This part of the report searches for the biaxial strain in the (0001) plane that gives WS2 (R3m) a density of 8.45 g/cm³, within 0.01 g/cm³, based on calculations with PBEsol+D3(BJ) in the unnamed code. Only the settings -2.25, -1.5, -0.75 and 0 % were available for the runs.

I started with a run at 0 %, which gives 8.36 g/cm³.

Physics gives a clear hint here: stretching a crystal usually lowers its density. With the value too low, the next setting to try was -0.75 %, and it produced 8.45 g/cm³.

That is within the tolerance, so this run concluded the search.